Among 12 crystals that contain calcium, which one has a formation energy of -0.81 eV/atom, within 0.10 eV/atom? Calculations with r2SCAN in VASP check one candidate at a time. The table below gives the mean nearest-neighbour distance for each candidate. The values come from earlier calculations.

| candidate | mean nearest-neighbour distance (Å) |
|---|---|
| CaCuSb (P6_3/mmc) | 2.804 |
| CaAg3 (Cu3Au type) | 3.078 |
| CaSnF6 (Fm-3m) | 2.009 |
| Ca5Se4S (Immm) | 2.928 |
| RbCaBr3 (cubic perovskite) | 3.076 |
| Ca2ZrSnO6 (Pm) | 2.099 |
| CaAsP2 (C2/m) | 2.422 |
| CaMg2N2 (P-3m1) | 2.212 |
| SrCaZr2O6 (Imm2) | 2.156 |
| Ca2Pb2BiSbS (I4mm) | 2.859 |
| CaMg2SbN (P4/mmm) | 2.420 |
| BaCaTi2O6 (P4mm) | 2.073 |

The rule for crystals that contain calcium is simple. A larger mean nearest-neighbour distance mostly comes with a higher formation energy. So mean nearest-neighbour distance guides the search.

The first candidate is CaAg3. Its formation energy comes out as -0.11 eV/atom. The value is too high. A smaller mean nearest-neighbour distance should help, so we try Ca2Pb2BiSbS (2.859 Å). It gives -0.77 eV/atom. This is the crystal we were looking for.